Which pressure gives InAuSeS (R3m) a density of 8.725 g/cm³? We accept results within 0.030 g/cm³. The calculations use UPET 0.3.1 with PET-MAD-S 1.6. The available settings are 0, 2, 4 and 6 GPa. Runs at any other setting are not possible.

We begin with 2 GPa and obtain 8.505 g/cm³. So far the result is too low. Because pressure raises the density, the next setting is 6 GPa. It gives 8.902 g/cm³. A straight line through the last two runs reaches the target at about 4.2 GPa. The nearest available setting is 4 GPa. It gives 8.713 g/cm³. The value matches 8.725 g/cm³ within the tolerance, and no further run is needed.